# Target electron affinity within films that contain arsenic

Looking for an electron affinity of 4.298 eV within 0.050 eV among 15 films that contain arsenic, calculating one candidate at a time with HSE06 in VASP 6.6.1. Before these calculations, all structures had been relaxed with r2SCAN. Each candidate's band gap is known from previous calculations and listed below.

| candidate | crystal structure | film | band gap (eV) |
|---|---|---|---|
| ZnSnAs2(110) | I-42d | 10.3 Å | 0.9 |
| B3AsP2(11-20) | P3m1 | 6.5 Å | 1.4 |
| GaIn4As5(11-20) | R3m | 8.5 Å | 1.5 |
| KSn2AsBr2(11-20) | P-6m2 | 8.3 Å | 1.0 |
| In3As2P(100) | I-4m2 | 6.4 Å | 1.1 |
| Al3BiSbAs(11-20) | P3m1 | 6.4 Å | 0.6 |
| Al5As3P2(11-20) | R3m | 7.9 Å | 1.9 |
| AlGa2Sb2As(11-20) | P3m1 | 6.4 Å | 0.7 |
| Al4GaSb2As3(11-20) | R3m | 4.2 Å | 2.4 |
| In3Sb2As(010) | Imm2 | 6.8 Å | 0.9 |
| Al4GaAsP4(11-20) | R3m | 7.8 Å | 2.0 |
| GaIn3Sb2As2(010) | Cm | 4.4 Å | 1.9 |
| Al4SbAsP2(11-20) | R3m | 8.1 Å | 1.6 |
| Ga2InSbAs2(100) | Imm2 | 4.2 Å | 2.0 |
| Al2SbAs(11-20) | P3m1 | 12.5 Å | 1.6 |

For films that contain arsenic, past results show band gap and electron affinity mostly moving in opposite directions: a larger band gap, a smaller electron affinity. That steers the search.

Run 1 is Al3BiSbAs(11-20), and the electron affinity comes out as 4.624 eV.

Too high, so we chose KSn2AsBr2(11-20), with a larger band gap of 1.0 eV. It gives 3.372 eV.

The linear estimate points to a band gap of about 0.7 eV. Closest among the rest is AlGa2Sb2As(11-20), with 0.7 eV. Result: 4.543 eV.

Since the value exceeds the target, the next candidate is ZnSnAs2(110), whose band gap is larger at 0.9 eV. Its result is 4.325 eV.

This one fits 4.298 eV within the tolerance, so the search ends here after four runs.